# Reaching a target minimum optical phonon frequency in SrAg2Si2 (I4/mmm) by varying the biaxial strain in the (001) plane

The question addressed by these PET-OMAD-S calculations in UPET is at which biaxial strain in the (001) plane the minimum optical phonon frequency of SrAg2Si2 (I4/mmm) equals 81.9 cm⁻¹, within a tolerance of 1.0 cm⁻¹. Runs can be performed at -2, -1, 0, +1 and +2 %, and at no settings in between.

At 0 %, the first calculation gives a value of 87.6 cm⁻¹.

The first value lies above the target, but with only one point the direction is unclear. A second run at +1 % gives 81.3 cm⁻¹. That value is close enough to the target of 81.9 cm⁻¹, and no further runs are needed.